The task is to find which of 12 crystals that contain cadmium has an effective hole mass of 0.630 mₑ, within 0.080 mₑ. The effective hole mass is calculated for one candidate at a time, with LDA in CP2K. The crystal structures had been relaxed beforehand with a different method, PBEsol.

We begin from the band gaps obtained in earlier calculations, shown for each candidate in the table that follows.

| candidate | structure | band gap (eV) |
|---|---|---|
| Zn3Cd2Te4Se | R3m | 0.47 |
| Zn4Cd2Hg2P4Br3Cl | Fmm2 | 1.18 |
| ZnCd3SeS3 | Imm2 | 0.80 |
| Mg3CdO4 | Cm | 1.22 |
| MgCdSn2O6 | R3 | 1.55 |
| Zn3CdHgSe5 | Imm2 | 0.31 |
| Cd7Se2S5 | I-4m2 | 0.61 |
| Zn3Cd2SeS4 | R3m | 1.04 |
| Mg5Zn3Cd2Te10 | Pm | 1.25 |
| Cd2SeSO8 | Amm2 | 1.99 |
| Cd4SiGeO8 | P3m1 | 0.89 |
| CdHBrO | P6_3mc | 1.37 |

To decide which candidate to try, we rely on earlier results for crystals that contain cadmium, in which those with a larger band gap mostly also have a larger effective hole mass.

MgCdSn2O6 is calculated first, and its effective hole mass is 2.083 mₑ. The value is too high. A smaller band gap should help, so we take Cd7Se2S5, whose band gap is 0.61 eV, and obtain 0.201 mₑ. On a straight line through the last two points, the target corresponds to a band gap of about 0.82 eV. We therefore take ZnCd3SeS3, whose band gap of 0.80 eV is the closest left, and obtain 0.247 mₑ. Since the result is below the target, we turn to a crystal with a larger band gap, namely Zn4Cd2Hg2P4Br3Cl (1.18 eV). It gives 0.623 mₑ. The search is thus finished after four runs, since this crystal is the one we set out to find.